The question addressed here is what share of S replaced by Se gives KNaH2S2 (Pm) a mean nearest-neighbour distance of 1.910 Å, within 0.006 Å. It is answered by a sequence of PBE calculations in the unnamed plane-wave code. Calculations are available only at the following settings: 0, 25, 50 and 100 %.

The initial setting is 100 %, and the corresponding result is 1.983 Å. At the extreme setting used first, the value was too high. This leaves only the settings on one side to be tried. The run at 50 % gives 1.913 Å. With this result inside the tolerance, the search is complete after two runs.